Calculations with PBEsol in VASP, one candidate at a time, are to find which of 14 crystals that contain arsenic has a mean nearest-neighbour distance of 2.88 Å within 0.03 Å. Each candidate's mean atomic mass, known beforehand, is given below.

```
candidate            mean atomic mass (u)
Sn6BiAs (R3m)                         125
AlGa3AsN3 (P3m1)                       44
NiAs (P6_3/mmc)                        67
Al3SbAsP (P3m1)                        51
Al5Ga3As4P4 (Cm)                       48
TaCu3As2I2 (Cm)                        97
Al4AsN3 (Amm2)                         28
NiAs2O4 (P4_2/mbc)                     39
Al3Ga2In3As6P2 (Pm)                    67
Ga7SbAs2P4 (Cm)                        63
Al3GaInAs5 (Pm)                        64
Ga3InAsN3 (P3m1)                       55
In3AsP2 (Pm)                           80
In5As4P (Imm2)                         90
```

Since earlier results for crystals that contain arsenic mostly pair a higher mean atomic mass with a larger mean nearest-neighbour distance, the search is steered accordingly.

The first candidate is Al3GaInAs5, with a mean nearest-neighbour distance of 2.47 Å. The result is too low, which points to a higher mean atomic mass. The next candidate is therefore TaCu3As2I2, with a mean atomic mass of 97 u, and it gives 2.45 Å. Against expectation from the mean atomic mass, the result for TaCu3As2I2 lies further from the target. Further candidates follow. Since the result is too low, Sn6BiAs is taken next, with its higher mean atomic mass of 125 u. It gives 2.89 Å. With this value inside the tolerance, the search is complete after three runs.